What biaxial strain in the (0001) plane puts the density of GeSn (R-3m) at 6.0 g/cm³? Within 0.1 g/cm³ is good enough. We try settings one by one with LDA in CP2K 2026.2. We can't pick any setting we like. We can run at -1.5, 0, +1.5 and +3 %, and only there.

Start with +1.5 %. It comes out at 5.7 g/cm³.

The last value was too low. We know stretching a crystal usually lowers its density. That tells us the side to search. −1.5 % is next, and it gives 6.0 g/cm³. That is inside the tolerance. We end the search after two runs.